### Search over share of Au replaced by Ag for a chosen mean nearest-neighbour distance of MgAu (CsCl type)

The mean nearest-neighbour distance of MgAu (CsCl type) was to be brought to 2.8431 Å, within 0.0010 Å, by choosing the share of Au replaced by Ag. Each run used PBEsol in the unnamed code. Runs were possible only at 0, 25, 50, 75 and 100 %.

The first run, at 25 %, gave 2.8242 Å. The value was below the target. With a single run the direction was unknown, so a second run followed at 75 %, giving 2.8355 Å.

The last step went the right way but not far enough, so the next run was at 100 %. It gave 2.8435 Å. The tolerance was met at this point, and the search for 2.8431 Å was complete. By interpolation, the exact target of 2.8431 Å lay at about 98.8 %.